The aim here is to find the pressure at which the maximum zone-centre phonon frequency without LO shift of C (diamond) reaches 1313 cm⁻¹, within 2 cm⁻¹. Calculations with PET-OMAD-S in UPET provide the answer. Because runs can only be performed at 0, 4, 8 and 12 GPa, the question comes down to choosing among these settings.

A first calculation at 4 GPa yields 1285 cm⁻¹.

The result lies below the target. To find out which way to go, a second run is made at 12 GPa, and it gives 1312 cm⁻¹. This result is close enough to the target of 1313 cm⁻¹, and the search stops.